### Finding the biaxial strain in the (001) plane that gives CuSe (Cmcm) a target volume per atom

We determine, through calculations with PBEsol in Quantum ESPRESSO 7.5, the biaxial strain in the (001) plane at which the volume per atom of CuSe (Cmcm) equals 19.193 Å³ within 0.040 Å³. Because the runs could be performed only at -1.6, -0.8, 0, +0.8 and +1.6 %, the search for the wanted value is restricted to these settings.

Starting at 0 %, the calculation returns 18.975 Å³. The value so far was too low. Because stretching a crystal usually gives it more volume, the next run used +0.8 %, which gave 19.168 Å³. The result falls within the tolerance, which ends the search after two runs.